The task is to find which of 12 crystals of space group C2 has a formation energy of -2.20 eV/atom, within 0.10 eV/atom. We calculate the formation energy for one candidate at a time with PBE in Quantum ESPRESSO.

The following table gives the known mean atomic mass for each candidate.

```
candidate,mean atomic mass (u)
VCo2Ni2Mo,63.7
Ge3SeS5,50.8
TaNbP2,84.0
NaLiB2O4,14.4
TiTaSi3Ge,64.3
YScIn2N4,52.4
Zr3Hf3Si2O16,46.7
Si2Ge3Sn6Pb,99.5
MgSc4HfIn2O12,40.2
Sn3Se2O4,64.2
Si3Ge3N8,29.6
YInSi2O7,33.8
```

Among crystals of space group C2, a higher mean atomic mass mostly goes with a higher formation energy, according to earlier results. That helps us decide which candidate to try.

1. The search begins with VCo2Ni2Mo. Its formation energy is -0.07 eV/atom.
2. Too high. We pick NaLiB2O4, whose mean atomic mass is lower at 14.4 u, and obtain -2.23 eV/atom.

This crystal meets the target of -2.20 eV/atom within the tolerance, so we stop after two runs.